For Si3Ge3SnC (Amm2), the uniaxial stress depends on the strain along [010] under uniaxial stress. Using PBEsol in VASP 6.6.1, we search for the strain along [010] under uniaxial stress that gives 0.851 GPa, within 0.200 GPa. Consider only -2, -1, +1 and +2 %, since runs at any other setting are not possible here.

At -2 %, the calculation yields -1.742 GPa. The current result is too low. It is known that more stretching needs more tensile stress. The search therefore moves to -1 %, which gives -0.842 GPa.

From the last two runs, a linear estimate gives +0.9 %. The run at the nearest setting, +1 %, yields 0.713 GPa. Since this agrees with the target 0.851 GPa within the tolerance, the search stops here.